Calculations with PBEsol, performed in GPAW, were used to establish at which strain along [100] under uniaxial stress the density of PdPtSi2 (Pmn2_1) came to 9.99 g/cm³ within a tolerance of 0.01 g/cm³. No settings other than -1.2, 0, +1.2 and +2.4 % could be used for the runs.

The first run, at +1.2 %, gave 10.02 g/cm³. The current value was too high, and because stretching a crystal usually lowers its density, the search turned to the side this implied. At +2.4 % the result was 9.99 g/cm³. This met the target of 9.99 g/cm³ within the tolerance, and no further runs were made.